On the choice of strain along [001] under uniaxial stress that gives Si3N4 (I-43d) a desired birefringence

We ask what strain along [001] under uniaxial stress brings the birefringence of Si3N4 (I-43d) to -0.005, allowing a deviation of 0.001. The answer is sought through calculations with PBE in VASP. Only the settings -1, 0, +1 and +2 % are open to calculation, which means that the value in question has to be located within this fixed set.

A first calculation at 0 % yields 0.000. This is too high, and since a single run does not show which way to go, a second run is made at +1 %. It gives 0.005. A straight line through the last two runs reaches the target at about -1.0 %. The nearest available setting is -1 %, which gives -0.005. The value is within the tolerance, so the search stops at this point.